The aim is to find the share of Sb replaced by Ge at which CaMg2Sb2 (P-3m1) has a lattice parameter a of 4.700 Å, to within 0.003 Å. Calculations use LAK in VASP. The available runs cover 0, 8.33, 16.67 and 25 % and no other settings.

The first run, at 16.67 %, gives 4.656 Å. Too low, but a single run does not tell us the direction. At 8.33 % the result is 4.679 Å. A straight line through the last two runs reaches the target at about 0.7 %. The nearest available setting is 0 %, which gives 4.700 Å. The result is close enough to 4.700 Å, and no further runs are needed.